At what share of S replaced by Se does Na5InS4 (P2_1/m) have a formation energy of −1.0653 eV/atom, to within 0.0080 eV/atom? I find out with calculations in SIESTA, using vdW-DF-cx. The available settings are limited to 0, 37.5, 50, 87.5 and 100 %. No other settings can be run.

At 0 % the result is −1.2199 eV/atom. The first run used a setting at one end of the available range, and its result was too low. Only the settings on one side of it are left, so I run 50 % next. It gives −1.1386 eV/atom. From the last two runs, a straight line points to about 95 %. At 100 %, the nearest available setting, the result is −1.0610 eV/atom. This result lies close enough to −1.0653 eV/atom, and the search ends after three runs.